A crystal with a net spin moment per atom of 0.358 μB, to within 0.060 μB, is to be found among 12 films with (11-20) faces. Each candidate is calculated in turn with PBE in VASP 6.6.1. For each candidate, the mean nearest-neighbour distance had already been calculated. These values are collected in the table below.

| candidate | crystal structure | film | mean nearest-neighbour distance (Å) |
|---|---|---|---|
| CoNiCu(11-20) | P3m1 | 6.3 Å | 2.40 |
| V3Cr2B10(11-20) | – | 8 Å, Cr at the surface | 1.90 |
| FeNi(11-20) | WC type | 6.3 Å | 2.44 |
| CoAg(11-20) | R-3m | 4.1 Å | 2.50 |
| Ni2Cu(11-20) | CdI2 type | 5.0 Å | 2.43 |
| NiPt(11-20) | WC type | 8.2 Å | 2.51 |
| EuGe2(11-20) | P6/mmm | 4.4 Å | 2.80 |
| MnFeSe2(11-20) | P-3m1 | 5.7 Å | 2.40 |
| MnSb(11-20) | NiAs type | 8.2 Å | 2.70 |
| CrN(11-20) | WC type | 8.0 Å | 1.97 |
| KNdO2(11-20) | R-3m | 5.4 Å | 2.38 |
| MgNiO2(11-20) | R-3m | 6.0 Å | 2.01 |

Earlier results for films with (11-20) faces show that those with a larger mean nearest-neighbour distance mostly have a larger net spin moment per atom. This was used to guide the choice of candidates.

The search begins with CoAg(11-20), which gives 0.930 μB. A crystal with a smaller mean nearest-neighbour distance is required, as the last value is too high. KNdO2(11-20), whose mean nearest-neighbour distance is 2.38 Å, yields 0.750 μB. Since the value is too high, a candidate with a smaller mean nearest-neighbour distance is chosen. MgNiO2(11-20) (2.01 Å) gives 0.473 μB. The last value lies above the target. Moving to a smaller mean nearest-neighbour distance, CrN(11-20) (1.97 Å) is calculated, and 0.391 μB is obtained. The target 0.358 μB is thereby met, so this crystal was taken as the one looked for.